Among crystals of two elements, a crystal with the wanted minimum direct gap

Which of 14 crystals of two elements has a minimum direct gap of 2.278 eV, within 0.200 eV? The minimum direct gap is calculated with vdW-DF-cx in VASP 6.6.1, one candidate at a time.

Earlier calculations give the following mean nearest-neighbour distance for each of the candidates.

```
candidate    structure  mean nearest-neighbour distance (Å)
MgTe          wurtzite                               2.7967
CdCl2             R-3m                               2.6437
HfSe2        CdI2 type                               2.6648
ZrS2         CdI2 type                               2.5579
SnO2              Pbcn                               2.0457
Si7Ge             Amm2                               2.3627
LiN3              C2/m                               1.4334
AlSb          wurtzite                               2.6744
SiC        zinc blende                               1.8917
NaN3              C2/m                               1.5124
BeTe       zinc blende                               2.4446
KN3               R-3m                               1.6038
GaAs       zinc blende                               2.4594
TiO2          I4_1/amd                               1.9373
```

Since earlier results for crystals of two elements show that those with a larger mean nearest-neighbour distance mostly have a smaller minimum direct gap, the mean nearest-neighbour distance of each candidate offered a guide to where its minimum direct gap would lie. For the first candidate, HfSe2, the calculated minimum direct gap is 1.355 eV. This is too low, so a crystal with a smaller mean nearest-neighbour distance is next: Si7Ge, whose mean nearest-neighbour distance is 2.3627 Å. It gives 0.594 eV. Against the rule of thumb, Si7Ge took the result further from the target. The mean nearest-neighbour distance is therefore not all that matters, and the search proceeds. With the value too low, a candidate with a smaller mean nearest-neighbour distance follows. SiC, whose mean nearest-neighbour distance is 1.8917 Å, gives 4.499 eV. According to a straight line through the last two results, a mean nearest-neighbour distance of about 2.1596 Å should meet the target. The closest of the remaining crystals is SnO2, with 2.0457 Å, which gives 1.228 eV. A straight line through the last two results puts the target at a mean nearest-neighbour distance of about 1.9963 Å. Of the candidates left, TiO2 comes nearest (1.9373 Å), and it gives 2.368 eV. The search ends here, as this crystal is the one that was looked for.